Here the search runs over 13 crystals with the rock-salt structure, seeking a mean nearest-neighbour distance of 3.0533 Å within 0.0400 Å. We compute one candidate at a time, with rVV10 in Quantum ESPRESSO. The table below gives the known mean atomic mass of each candidate.

| candidate | mean atomic mass (u) |
|---|---|
| ZrAs | 83.1 |
| ScN | 29.5 |
| InTe | 121.2 |
| LaAs | 106.9 |
| InP | 72.9 |
| LaP | 84.9 |
| GeTe | 100.1 |
| LaSb | 130.3 |
| ZrN | 52.6 |
| PbSe | 143.1 |
| HfN | 96.2 |
| LaBi | 173.9 |
| InN | 64.4 |

We choose with a rule drawn from earlier results for crystals with the rock-salt structure: a higher mean atomic mass mostly means a larger mean nearest-neighbour distance. We start with InN, whose mean nearest-neighbour distance comes out as 2.3745 Å. To bring the value up, we pick LaSb, whose mean atomic mass of 130.3 u is higher. This yields 3.2895 Å. From a straight line through the last two results, the target should lie at a mean atomic mass of about 113.3 u. Among the remaining crystals, LaAs is closest with 106.9 u. Its result is 3.1095 Å. A straight line through the last two results puts the target at a mean atomic mass of about 99.6 u. Of the candidates left, GeTe comes nearest (100.1 u), and it gives 3.0488 Å. This result is within the tolerance of the target value, so the search stops, having needed four runs.